For Ba3SrSi8 (Cmmm), the aim is a volume per atom of 23.885 Å³ within 0.020 Å³, reached by varying the biaxial strain in the (001) plane. The runs use PET-OMAD-S in UPET 0.3.1. Runs can be carried out at -1.6, -0.8, 0, +0.8 and +1.6 %, and at no other setting.

At +1.6 %, the initial run gives 24.450 Å³. It is known that stretching a crystal usually gives it more volume. As the result so far is too high, the search moves to +0.8 %, where the value is 24.204 Å³. A straight line through the last two runs reaches the target at about -0.24 %. The nearest available setting is 0 %, which gives 23.957 Å³. Continuing in the same direction, the next run at -0.8 % gives 23.838 Å³. Between the neighbouring settings -0.8 % and 0 % the result passes the target of 23.885 Å³, yet neither value is within the tolerance. The best available approximation is -0.8 %, which gives 23.838 Å³. Linear interpolation places the target at roughly -0.48 %.